Our aim was to find a candidate among 12 crystals that contain tantalum with a Debye temperature within 10 K of 273 K. The calculations were done one crystal at a time in CP2K 2026.2 with rev-vdW-DF2. For each candidate, the mean nearest-neighbour distance is known from previous calculations:

| candidate | mean nearest-neighbour distance (Å) |
|---|---|
| ZrTaC2 (R-3m) | 2.2589 |
| TaW2Mo (F-43m) | 2.7622 |
| TaC (rock salt) | 2.2240 |
| Ta3InC (Pm-3m) | 2.3449 |
| HfTaC2 (P4/mmm) | 2.2578 |
| TaNbW2 (F-43m) | 2.7902 |
| TaB2 (P6/mmm) | 1.9983 |
| Ta3Nb (Fm-3m) | 2.8599 |
| TaW (CsCl type) | 2.7939 |
| SrTaO3 (cubic perovskite) | 2.1817 |
| TaW (Cmmm) | 2.7816 |
| HfTaGe2 (P4/mmm) | 2.6669 |

Earlier results for crystals that contain tantalum show that those with a larger mean nearest-neighbour distance mostly have a lower Debye temperature. We used this to guide which candidate to try. For HfTaC2, our first candidate, we get a Debye temperature of 582 K. Since this is too high, the next candidate should have a larger mean nearest-neighbour distance. We chose TaW (Cmmm) (2.7816 Å) and got 277 K. This matches 273 K within the tolerance, so the search is over.